## Searching crystals that contain titanium for a wanted density of states near the Fermi level

Our aim was to find a candidate among 8 crystals that contain titanium with a density of states near the Fermi level within 0.1 states/eV per atom of 1.2 states/eV per atom. The calculations were done one crystal at a time in Quantum ESPRESSO with PBEsol.

For each candidate, the volume per atom is known from previous calculations:

```
candidate  structure  volume per atom (Å³)
TiTaW2          P4mm                 16.13
TiTaW2        P4/mmm                 16.03
TiAlN2         P-4m2                 11.26
TiAl2Ni       P4/mmm                 13.69
ZrTi2PbO6     P4/mmm                 11.50
TiTaNb2      Heusler                 17.21
ZrHfTi2N4       P4mm                 10.58
TiRh       CsCl type                 14.48
```

For crystals that contain titanium, a larger volume per atom usually goes along with a higher density of states near the Fermi level, based on earlier results. This helped us choose the next candidate.

1. For ZrTi2PbO6, our first candidate, we get a density of states near the Fermi level of 0.5 states/eV per atom.
2. The result is too low. TiTaW2 (P4/mmm), with a volume per atom of 16.03 Å³, is a candidate with a larger volume per atom, and it gives 1.2 states/eV per atom.

This matches 1.2 states/eV per atom within the tolerance, so the search is over.